The aim here is to find the pressure at which the band gap of Cs2Se (P6_3/mmc) comes to 2.69 eV, within 0.01 eV. Each step is an r2SCAN calculation run in VASP. Since calculations could be done at 0, 0.5, 1 and 2 GPa only, the question must be answered among these values.

The first run, at 0 GPa, gives 2.49 eV.

Too low at the outermost setting: the remaining candidates all lie on one side. Moving to 1 GPa, we obtain 2.62 eV.

A straight line through the last two runs reaches the target at about 1.54 GPa. The nearest available setting is 2 GPa, which gives 2.69 eV.

That is close enough to 2.69 eV, and the search stops after three runs.